# Finding the pressure that gives BeTe (zinc blende) a chosen band gap

The question here is which pressure sets the band gap of BeTe (zinc blende) to 2.740 eV, within 0.004 eV, and we answer it with G0W0@PBE calculations in ABINIT. The calculations start from crystal structures relaxed with PBEsol. Only the settings 0, 0.5, 1, 1.5 and 2 GPa are open to calculation.

A first calculation at 0 GPa gives 2.821 eV.

A first result above the target at the outermost setting leaves only one direction open. The search therefore turns to 0.5 GPa and finds 2.801 eV.

A straight line through the two latest results crosses the target near 2.02 GPa. We therefore calculate at 2 GPa, the nearest setting, and get 2.740 eV.

This lies within the tolerance of the target, so the search ends.